For SiGe3O8 (R-3), the question is which strain along [1-100] under uniaxial stress yields a uniaxial stress of 3.4 GPa, within 0.7 GPa. The answer is sought through PBEsol calculations performed with GPAW. The admissible settings are limited to -1.6, -0.8, +0.8 and +1.6 %.

The run at -1.6 % returns -7.4 GPa. At this stage the result is too low. It is known that more stretching needs more tensile stress. The search therefore moves to -0.8 %, where the value is -3.6 GPa. A straight line through the last two runs reaches the target at about +0.67 %. The nearest available setting, +0.8 %, gives 3.5 GPa. With this result inside the tolerance, the search stops.

The complete record of runs, in the order in which they were made, is as follows.

\begin{tabular}{lr}
\hline
strain (\%) & uniaxial stress (GPa) \\
\hline
-1.6 & -7.4 \\
-0.8 & -3.6 \\
0.8 & 3.5 \\
\hline
\end{tabular}